The aim here is to find the share of Pd replaced by Co at which TiPdGe (P-62m) attains a formation energy of -0.7063 eV/atom, to within 0.0040 eV/atom. The answer comes from calculations with SevenNet-0, run in SevenNet 0.13.0. Calculations are available only at the following settings: 0, 33.3, 66.7 and 100 %.

The first run, at 0 %, gives -0.7269 eV/atom. The search began at the very edge of the available settings, and that first result fell short. The next step was therefore 66.7 %, and it produced -0.6778 eV/atom. The two latest results, joined by a straight line, suggest about 28 %. At 33.3 %, the closest available value, the calculation gives -0.7069 eV/atom. The result falls within the tolerance, which concludes the search.